At what strain along [001] under uniaxial stress is the volume per atom of Co3S4 (Fd-3m) equal to 14.92 Å³, within 0.01 Å³? RPBE calculations in SIESTA give the answer. The search is limited to -0.8, 0, +0.8 and +1.6 %, as runs at other settings are not possible.

First run: −0.8 %, result 14.88 Å³.
So far the result is too low. Because stretching a crystal usually gives it more volume, the search moves to 0 %, which gives 14.92 Å³.
This is within the tolerance of the target, so the search ends.